Search over biaxial strain in the (0001) plane for InAlN2 (P3m1): the volume per atom should come to 13.57 Å³ within 0.03 Å³. Calculations: PBE, GPAW 26.7.0. The available settings are -1.6, -0.8, 0, +0.8 and +1.6 %, and no runs can be made at other values.

The first run, at 0 %, gives 13.24 Å³. So far the result is too low. Because stretching a crystal usually gives it more volume, the search moves to +0.8 %. The result there is 13.39 Å³.

Drawing a straight line through the last two results gives about +1.76 %. +1.6 % is the nearest setting and yields 13.55 Å³. That is near enough to 13.57 Å³, so the search ends after three runs.